At which pressure does the density of states at the Fermi level of AlRu3W3Si2 (P-62m) come to 0.701 states/eV per atom, within 0.004 states/eV per atom? Calculations with PBE in VASP 6.6.1 answer this. Runs are available only at the following settings: 0, 2, 4 and 8 GPa.

The first run, at 4 GPa, gives 0.739 states/eV per atom.

Since the result lies above the target and one run says nothing about the trend, a second run is made at 8 GPa. It yields 0.783 states/eV per atom.

Drawing a straight line through the last two results puts the target near 0.5 GPa. The closest setting on offer is 0 GPa, and it gives 0.700 states/eV per atom.

This result is close enough to the target of 0.701 states/eV per atom, and the search stops after three runs.